A target density among crystals that contain nitrogen

Using GPAW and PBEsol, the density of 9 crystals that contain nitrogen is calculated one candidate at a time until a value of 9.0 g/cm³ within 0.4 g/cm³ is found.

Each candidate is listed below with its known mean atomic mass.

```json
[
  {"candidate": "ZrRu2N3", "structure": "P-3m1", "mean atomic mass (u)": 55.9},
  {"candidate": "Al2W4CN", "structure": "P-3m1", "mean atomic mass (u)": 101.9},
  {"candidate": "Zn4Si2GeSnN8", "structure": "P1", "mean atomic mass (u)": 38.8},
  {"candidate": "ScZr4AlN2", "structure": "P-6m2", "mean atomic mass (u)": 58.1},
  {"candidate": "SiGe3Sn2N8", "structure": "Pm", "mean atomic mass (u)": 42.5},
  {"candidate": "AlBN2", "structure": "P-4m2", "mean atomic mass (u)": 16.5},
  {"candidate": "MgGeN2", "structure": "I-42d", "mean atomic mass (u)": 31.2},
  {"candidate": "BeSiN2", "structure": "P-6m2", "mean atomic mass (u)": 16.3},
  {"candidate": "Ta5WN6", "structure": "Pmm2", "mean atomic mass (u)": 97.7}
]
```

A trend is known from earlier results for crystals that contain nitrogen: a higher mean atomic mass mostly goes with a higher density. It is applied here to guide the choice.

The search starts with Al2W4CN, which gives 13.2 g/cm³. With the result too high, ZrRu2N3 is calculated next, as its mean atomic mass of 55.9 u is lower. The value obtained is 9.2 g/cm³. This is the crystal that was looked for. The search is concluded after two runs.